In this exercise, the band gap of 12 crystals that contain iodine is calculated one candidate at a time, using vdW-DF-cx in SIESTA, until one comes within 0.10 eV of 3.44 eV. The table below lists the formation energy of every candidate, taken from earlier calculations.

| candidate | structure | formation energy (eV/atom) |
|---|---|---|
| CuAuIBr | Pmm2 | −0.10 |
| Ti2I3Cl3 | Pm | −1.62 |
| GaCuI3Br | Cm | −0.73 |
| Hg2PI | R3m | −0.21 |
| Mg2PI | R3m | −0.75 |
| GaCuI4 | C2/m | −0.69 |
| CuAuICl | Pmm2 | −0.11 |
| LaYI2O2 | Imma | −3.10 |
| CsPbI3 | cubic perovskite | −1.43 |
| Cd2I3Cl | R-3m | −1.07 |
| LaY3I4O4 | I4mm | −3.10 |
| K3LaI6 | Fm-3m | −1.77 |

Previous work on crystals that contain iodine shows that a higher formation energy mostly comes with a smaller band gap, which gives us a sensible order in which to try the candidates. For Hg2PI, the first candidate, the calculated band gap is 0.00 eV. Too low. A lower formation energy should help, so LaYI2O2 is next, with a formation energy of −3.10 eV/atom. It gives 3.50 eV. This is the crystal we were looking for, so the search stops here.